### The ionisation energy of films with (11-20) faces: locating a target value

Which of the 14 films with (11-20) faces has an ionisation energy of 5.8 eV? A result within 0.2 eV is accepted, and the ionisation energy is obtained for each candidate separately from WC calculations in SIESTA 5.4.2. The band gap of each candidate is known from earlier calculations and is listed in the table below.

\begin{tabular}{lrrr}
\hline
candidate & crystal structure & film & band gap (eV) \\
\hline
Mg2Zn2SeS3(11-20) & P3m1 & 3.9 Å & 3.037 \\
Si7C(11-20) & P3m1 & 3.6 Å & 0.711 \\
BaAgAs(11-20) & P6\_3/mmc & 9.1 Å & 0.571 \\
LaOF(11-20) & R-3m & 4.0 Å & 4.245 \\
Li2ZnCdP2(11-20) & R3m & 6.3 Å & 0.777 \\
In2PN(11-20) & P3m1 & 5.8 Å & 0.654 \\
GaInAsP(11-20) & R3m & 8.1 Å & 1.213 \\
Bi(11-20) & R-3m & 6.9 Å & 0.281 \\
CsBiF6(11-20) & – & 8 Å, F at the surface & 2.602 \\
SrCuSb(11-20) & P6\_3/mmc & 6.7 Å & 0.262 \\
LuF3(11-20) & P-3m1 & 7.7 Å & 6.612 \\
CdZnS2(11-20) & R3m & 6.0 Å & 2.254 \\
LuScBiSb(11-20) & R3m & 4.3 Å & 0.389 \\
Ge4SnTe4S(11-20) & R3m & 4.2 Å & 0.764 \\
\hline
\end{tabular}

Earlier results for films with (11-20) faces show that those with a larger band gap mostly have a higher ionisation energy. This is used to guide the choice of the next candidate.

SrCuSb(11-20) is calculated first. The result is 3.6 eV. Since the result falls short of the target, the next candidate should have a larger band gap. Mg2Zn2SeS3(11-20) is chosen (3.037 eV), and 6.1 eV is obtained. Drawing a straight line through the two most recent results places the target near a band gap of 2.704 eV. The candidate closest to this is CsBiF6(11-20) (2.602 eV), which yields 9.3 eV. Against expectation, CsBiF6(11-20) has taken the search further from the target. Thus the band gap alone does not decide the outcome, and further candidates must be tried. Since the result exceeds the target, the next candidate should have a smaller band gap. Bi(11-20) is chosen (0.281 eV), and 4.5 eV is obtained. From a linear estimate based on the last two results, the target should be met at a band gap near 0.910 eV. The closest candidate left is Li2ZnCdP2(11-20), with 0.777 eV, for which 4.2 eV is obtained. The outcome for Li2ZnCdP2(11-20) moves away from the target, so the band gap is seen to be an imperfect guide. The search is continued with the remaining candidates. As the result is too low, CdZnS2(11-20) is taken next, its band gap of 2.254 eV being larger. The calculation gives 5.8 eV. The crystal sought has thus been found, after six runs.